This entry tracks the search for the biaxial strain in the (001) plane that brings the in-plane stress of Cs2GaFeS4 (C2) to 1.0 GPa, within 0.1 GPa, using LDA calculations in VASP. Keep in mind that results exist only at -3, -1.5, +1.5 and +3 %.

The first run, at -1.5 %, gives -0.7 GPa. So far the result is too low. We know that more stretching needs more tensile stress, so the search moves to +1.5 %. That run gives 0.6 GPa. Drawing a straight line through the last two results puts the target near +2.4 %. The nearest setting we can use is +3 %, with a result of 1.0 GPa. This lands within the tolerance around the target of 1.0 GPa, so no further runs are needed.